For MgF2 (rutile), the biaxial strain in the (110) plane is varied until the volume per atom is within 0.030 Å³ of 11.012 Å³. All runs use r2SCAN in the unnamed plane-wave code. No runs are provided outside the set 0, +1, +2 and +3 %.

The search starts at 0 %, which gives 10.846 Å³. +1 % is chosen next. The value so far is too low, and stretching a crystal usually gives it more volume. The run with +1 % gives 11.023 Å³.

The result matches 11.012 Å³ within the tolerance. The search ends after two runs. An exact value of 11.012 Å³ corresponds, by interpolation, to about +0.94 %.